The question here is which strain along [001] under uniaxial stress gives WSiGe (Cm) a transverse strain of 0.186 %, to within 0.040 %. Calculations with PET-OMat-S, run in UPET 0.3.1, are used to answer it. Within this protocol, a run can be made at each of -1.6, -0.8, +0.8 and +1.6 %, and at no setting outside this list.

Run 1 is made at +0.8 %. It gives -0.191 %. The value so far is too low. Since a crystal that is stretched in one direction usually shrinks across it, the next run moves to -1.6 %, which gives 0.360 %. A straight line through the last two runs reaches the target at about -0.84 %. The nearest available setting is -0.8 %, which gives 0.170 %. This value satisfies the tolerance, so the protocol stops at this point.